The target was a minimum direct gap of 3.51 eV for Si3GeO8 (C2/m), with a tolerance of 0.01 eV, and the setting to find was the biaxial strain in the (010) plane. All runs used PBE in Quantum ESPRESSO. The calculations could only be run at 0, +0.75, +1.5 and +2.25 %.

The first run, at 0 %, gave 3.59 eV.

The result from the first run, made at an end setting, was too high. Because no setting existed past that end, the search could only continue in one direction, and +1.5 % gave 3.45 eV.

A straight line through the last two runs reached the target at about +0.86 %. The nearest available setting was +0.75 %, which gave 3.52 eV.

That was within the tolerance of the target, so the search stopped there.